## Searching films that contain magnesium for a given surface energy

Which of these 10 films that contain magnesium reaches a surface energy of 1.00 J/m², within 0.04 J/m²? We find out by running r2SCAN+D3(BJ)-ATM in the unnamed plane-wave code on one candidate after another.

For reference, these are the mean nearest-neighbour distances of the candidates from earlier calculations.

```
candidate        crystal structure    film  mean nearest-neighbour distance (Å)
Li2MgZrO4(100)               I-4m2  10.5 Å                               2.0563
Mg4VO5(001)                   I4/m   4.2 Å                               2.0788
MgZnO2(11-20)                 R-3m   7.5 Å                               2.0338
Mg3Zn2O5(110)               I4/mmm   8.5 Å                               2.0934
Mg2ZnCd2S5(100)               Imm2   8.0 Å                               2.3868
MgZn2O3(11-20)                P3m1   6.5 Å                               1.8964
Mg4Zn3O7(001)                 C2/m  13.4 Å                               2.0409
Mg3Cd2O5(010)                 Immm   4.4 Å                               2.1408
MgSnO3(11-20)                  R-3   5.3 Å                               1.9928
MgGeN2(100)                 Pna2_1  13.8 Å                               1.8689
```

The choice is guided by earlier results for films that contain magnesium, in which those with a larger mean nearest-neighbour distance mostly have a lower surface energy.

Our first calculation, for Mg4Zn3O7(001), gives 1.69 J/m².

Above the target, so we choose Mg2ZnCd2S5(100), whose mean nearest-neighbour distance of 2.3868 Å is larger, and obtain 0.65 J/m².

The value is too low. Going to a smaller mean nearest-neighbour distance, the next candidate is Mg3Zn2O5(110) at 2.0934 Å, giving 1.16 J/m².

Going by a straight line through the last two points, a mean nearest-neighbour distance of about 2.1854 Å should hit the target. The nearest candidate left is Mg3Cd2O5(010) (2.1408 Å), giving 1.00 J/m².

That matches 1.00 J/m² within the tolerance, so this crystal is our answer.